Calculations with PBEsol in VASP were used to find the strain along [001] under uniaxial stress giving Ba3In2O6 (I4/mmm) a minimum direct gap of 1.456 eV, within 0.002 eV. No runs were possible between or beyond the listed settings, which were -2.4, -1.2, 0, +1.2 and +2.4 %.

The search began at 0 %, which gave 1.436 eV.

The result fell short of the target, but a single run gave no direction. A second run at -2.4 % gave 1.351 eV.

The wrong way: a run on the other side, at +1.2 %, gave 1.451 eV.

The step had helped but fell short, and a run further on at +2.4 % gave 1.456 eV.

This was close enough to 1.456 eV, and the search was closed after four runs.